Finding the biaxial strain in the (001) plane that gives CrC (rock salt) a chosen volume per atom

For CrC (rock salt) we are looking for the biaxial strain in the (001) plane that gives a volume per atom of 7.958 Å³, with a tolerance of 0.020 Å³. The calculations use PBEsol in VASP 6.6.1. The settings we can run are -3, -2, -1 and 0 %, and those are the only ones available to us.

At 0 %, our first calculation comes out at 8.198 Å³. Here the physics tells us where to go: stretching a crystal usually gives it more volume. Our value is too high, so we step to -1 % and get 8.081 Å³. A straight line through the last two runs reaches the target at about -2.1 %. The nearest setting we can use is -2 %, and it gives 7.963 Å³. This result is close enough to the target of 7.958 Å³, which ends the search.

The table below lists every run from this section, in the order we ran them.

```
strain (%)  volume per atom (Å³)
0                          8.198
-1                         8.081
-2                         7.963
```